# Finding the biaxial strain in the (001) plane that gives CoCu2Ag (C2/m) the density I want

To find the biaxial strain in the (001) plane at which CoCu2Ag (C2/m) has a density of 9.125 g/cm³ (within 0.004 g/cm³), I ran a series of EAM calculations with LAMMPS. The choice is restricted to 0, +1, +2 and +3 %, since those are the only settings at which runs can be made.

A first calculation at 0 % comes out at 9.155 g/cm³. At this point the result is too high. We know that stretching a crystal usually lowers its density, so the search moves to +2 %, and that run gives 9.098 g/cm³. A linear estimate from the last two results points to roughly +1.1 %. Running at +1 %, the nearest setting to that, gives 9.125 g/cm³. That is within the tolerance of the target, so the search stops here.